## Tuning the mean nearest-neighbour distance of MgS (rock salt) by share of S replaced by Se

Task: find the share of S replaced by Se at which MgS (rock salt) has a mean nearest-neighbour distance of 2.72 Å ± 0.01 Å, using PBEsol in VASP. No setting other than 0, 50, 75 and 100 % can be run.

A first calculation at 75 % yields 2.69 Å.

The value falls short of the target. To find the direction, a second run is made at 50 %. It gives 2.66 Å.

Since the step went the wrong way, 100 % on the other side is next. It gives 2.72 Å.

The result is close enough to 2.72 Å, and the search ends here.